Task: find the biaxial strain in the (001) plane at which Ag3Sb (Pmm2) has a mean nearest-neighbour distance of 2.9026 Å (tolerance 0.0007 Å). Method: PBEsol, in VASP. Only the settings 0, +0.5, +1 and +1.5 % are available for calculation.

First run, at 0 %: 2.8979 Å.

The value so far is too low. Since stretching a crystal usually moves its atoms apart, the next setting is +0.5 %, on the side this indicates. It gives 2.9026 Å. The result lies within the tolerance around the target 2.9026 Å. The search stops after two runs.